The biaxial strain in its plane is varied until the mean nearest-neighbour distance of P (single layer), calculated with SevenNet-l3i5 in SevenNet, lies within 0.0010 Å of 2.2336 Å. Calculations are available only at -1.6, -0.8, 0, +0.8 and +1.6 %.

At 0 %, the first run gives 2.2276 Å.

The value so far is too low. Since stretching a crystal usually moves its atoms apart, the next setting is +0.8 %, which gives 2.2332 Å.

This meets the target: at +0.8 % the value is 2.2332 Å, found after two runs.